At which pressure does the density of InBN2 (R32) reach 5.8 g/cm³, within 0.1 g/cm³? Calculations with rev-vdW-DF2 in Quantum ESPRESSO answer this. The accessible settings are limited to 0, 4, 8 and 12 GPa.

The search begins at 8 GPa, giving 5.6 g/cm³.

Because pressure raises the density, a value that is too low calls for a move to 12 GPa. That setting gives 5.8 g/cm³. This meets the target within the tolerance, and no further runs are needed.